The goal is a volume per atom of 12.37 Å³ for Sr2ZnWO6 (P2_1/c), within 0.01 Å³. We vary the strain along [010] under uniaxial stress and calculate each setting with PBEsol in VASP. Only -1.5, -0.75, 0, +0.75 and +1.5 % are available as settings for the runs.

At 0 %, the first calculation yields 12.45 Å³. The current value is too high. Physics tells us that stretching a crystal usually gives it more volume. On that basis we pick −0.75 % next and get 12.41 Å³. The linear estimate from the last two runs points to about −1.50 %, so we run the nearest setting, −1.5 %, and get 12.37 Å³. With this result inside the tolerance, the search is complete.